Which of 14 crystals that contain rubidium has a band gap on the k-point mesh of 1.0 eV, within 0.1 eV? We calculate the band gap on the k-point mesh for one candidate at a time with PBE+U in VASP. A gap below 0.1 eV counts as zero. Earlier calculations provide the following values of the formation energy for the candidates.

\begin{tabular}{lr}
\hline
candidate & formation energy (eV/atom) \\
\hline
Cs2RbCo2F7 (Fmmm) & -2.69 \\
Rb4Ni2O5 (P2\_1/c) & -1.25 \\
CsRb2Co3F9 (C2) & -2.63 \\
Rb3V2FeO8 (P-3m1) & -2.25 \\
CsRb2CrO3 (P2\_13) & -1.70 \\
Rb2MnNi3F12 (R-3m) & -2.59 \\
CsRbMnO2 (P2\_12\_12\_1) & -1.51 \\
Rb2V4CrO13 (C2) & -2.30 \\
RbCoAgO2 (Cccm) & -0.97 \\
Rb2VW5O18 (Cmmm) & -2.29 \\
Rb2KNiF6 (P-1) & -2.66 \\
CsRbVF5 (Cmcm) & -3.13 \\
Rb2V2Al2O7 (P1) & -2.55 \\
Rb2Nb4Fe2O13 (C2/m) & -2.68 \\
\hline
\end{tabular}

The search draws on earlier results for crystals that contain rubidium, which show that a higher formation energy mostly comes with a smaller band gap on the k-point mesh.

We start with RbCoAgO2, which gives 0.2 eV.

The result lies below the target. We move to a lower formation energy and take CsRbMnO2 (-1.51 eV/atom), which yields 0.5 eV.

From a straight line through the two latest points, the target lies at a formation energy of about -2.41 eV/atom. Among the rest, Rb2V4CrO13 with -2.30 eV/atom is closest. It returns 1.0 eV.

With this result, the crystal matches the target, and the search finishes.